## Selecting among crystals of four elements by mean nearest-neighbour distance

The aim is to find, among 12 crystals of four elements, one whose mean nearest-neighbour distance equals 2.41 Å within 0.03 Å. Candidates are calculated one at a time with PET-OMat-S, using UPET.

The mean atomic mass, known beforehand for all candidates, is given in the table below.

\begin{tabular}{lrr}
\hline
candidate & structure & mean atomic mass (u) \\
\hline
Li2VAlO4 & Pmmn & 19 \\
CoPdRuSi6 & P3m1 & 48 \\
LiAgSnSb2 & P-4m2 & 95 \\
Ba2LaNi3O7 & Pmmm & 54 \\
Cd2Co3Ni3C2 & P-4m2 & 60 \\
La4CdS6O & P6\_3mc & 73 \\
Ta2Au2P3Cl3 & Amm2 & 96 \\
CdPb2Te2Se & P-3m1 & 143 \\
NbFePb2O6 & Pmm2 & 66 \\
CoNiPtSi3 & R3m & 66 \\
ZrNb2GeO8 & Pmm2 & 40 \\
HfWSiC & R3m & 101 \\
\hline
\end{tabular}

Earlier results for crystals of four elements show that those with a higher mean atomic mass mostly have a larger mean nearest-neighbour distance. This guides the choice of candidates.

As the first candidate, Li2VAlO4 has a mean nearest-neighbour distance of 1.88 Å.

This is below the target, so a crystal with a higher mean atomic mass is next: NbFePb2O6, with 66 u. It gives 2.01 Å.

Being below the target, the result calls for a higher mean atomic mass. The next candidate, HfWSiC at 101 u, gives 2.30 Å.

Since the result falls short of the target, the next candidate has a higher mean atomic mass. This is CdPb2Te2Se (143 u), which gives 3.10 Å.

The search ended without a match. The results so far and the rule that guided the search place the wanted crystal at a mean atomic mass between 101 u and 143 u, but none of the untried candidates falls in that range. The closest value came from HfWSiC, at 2.30 Å.